## Locating the share of In replaced by Al at which InP (zinc blende) attains a target Young's modulus

The aim is to find the share of In replaced by Al at which the Young's modulus of InP (zinc blende) reaches 91.2 GPa, within 2.0 GPa. This is determined by a series of PBE calculations in VASP 6.6.1. Calculations are available only at the following settings: 0, 25, 50, 75 and 100 %.

The initial setting is 50 %. This gives 97.4 GPa. This is above the target, and a single run does not show in which direction to move. A second run is therefore made at 25 %, giving 87.8 GPa. The settings 25 % and 50 % are neighbours, and the target of 91.2 GPa lies between their results, but neither result is within the tolerance. The closer of the two is 25 %, with 87.8 GPa. A linear interpolation between them reaches the target at about 34 %.